Searching crystals that contain nitrogen for a target mean nearest-neighbour distance

The search covers 12 crystals that contain nitrogen and looks for a mean nearest-neighbour distance of 1.579 Å ± 0.010 Å. Each candidate gets its own MACE-MPA-0 calculation in MACE.

The following list shows the mean atomic mass, known for all candidates.

```
candidate          mean atomic mass (u)
GaIn3As2N2 (Cmm2)                 74.01
ZrCrSiN3 (P3m1)                   35.55
Hf2V2CN3 (C2/m)                   64.11
Zr6C5N (P-31m)                    51.78
In2AsN (P-4m2)                    79.64
ScAlN2 (I4_1/amd)                 24.99
AlB3N4 (R3m)                      14.43
YGaN2 (R-3m)                      46.66
AlGa2In3N6 (Cm)                   49.58
Sc2InN3 (P-3m1)                   41.13
ScGaIn2N4 (C2/m)                  50.04
CrWN2 (P-6m2)                     65.96
```

The choice follows a trend seen in earlier results for crystals that contain nitrogen. Those with a higher mean atomic mass mostly have a larger mean nearest-neighbour distance.

The candidate In2AsN goes first and gives 2.344 Å. The result exceeds the target. We move to a lower mean atomic mass and pick AlB3N4 (14.43 u), which gives 1.575 Å. That is within the tolerance, so this crystal is the one sought. The search stops here.